### Which of the crystals that contain zirconium has the required density

Among 9 crystals that contain zirconium, which has a density of 6.82 g/cm³, within 0.10 g/cm³? We calculate the density for one candidate after another with PET-OMAD-S in UPET. The table lists the known mean atomic mass of every candidate.

```
candidate,mean atomic mass (u)
Zr3HfSi4 (Pm),70.56
ZrHfSiGe (Pm),92.61
ZrN (WC type),52.62
ZrW3N4 (Pm-3m),87.35
Zr3TaC4 (Cmmm),62.83
ZrSn2Pb3O9 (Pmm2),72.95
Ba2ZrHfS6 (P2_1/c),73.67
Zr3TiO8 (I-42m),37.46
Zr2TiN3 (P-3m1),45.39
```

Earlier results for crystals that contain zirconium show that those with a higher mean atomic mass mostly have a higher density. This guides the choice of the next candidate.

Start with Zr3TiO8. The result is 5.71 g/cm³.

The result is below target, so a higher mean atomic mass is called for. Zr2TiN3 has 45.39 u and comes out at 6.88 g/cm³.

The result meets the target of 6.82 g/cm³, so this is the crystal that was looked for.